This study seeks the biaxial strain in the (0001) plane that brings the strain normal to the plane of Cd4TeSeS2 (R3m) to 0.658 %, within 0.100 %, by means of Stillinger-Weber calculations with LAMMPS. Runs could be performed exclusively at -2, -1, +1 and +2 %, and no intermediate settings were considered.

An initial calculation at +1 % yields −0.603 %. The value obtained so far is too low. Since a crystal that is stretched in a plane usually gets thinner across it, the next run used −1 %, which gave 0.594 %. The result agrees with the target of 0.658 % within the tolerance, which concludes the search.